## Exercise: screening crystals of space group Imm2 that contain phosphorus by band gap

The task is to find, among 8 crystals of space group Imm2 that contain phosphorus, one whose band gap is 0.4 eV to within 0.1 eV. Each candidate is calculated in turn with rSCAN in VASP. Before these calculations, the structures were relaxed with a different method, PBE. We already know the mean atomic mass of all candidates:

| candidate | mean atomic mass (u) |
|---|---|
| AlGa2Sb2P | 73.49 |
| Al2InAs2P | 58.27 |
| AlIn4AsP4 | 68.51 |
| Al3Ga2As2P3 | 46.32 |
| TaNbP2 | 83.95 |
| TaNbAsP | 94.94 |
| Nb3AsP2 | 69.26 |
| AlGa2As2P | 57.87 |

For crystals of space group Imm2 that contain phosphorus, earlier results suggest that the band gap tends to be smaller when the mean atomic mass is higher. We let this guide the search.

We start with Al3Ga2As2P3. The calculation gives 1.8 eV.

We are above the target, so we move to AlGa2Sb2P, with a higher mean atomic mass of 73.49 u. Its result is 0.5 eV.

We have found the crystal we were looking for, which ends the search.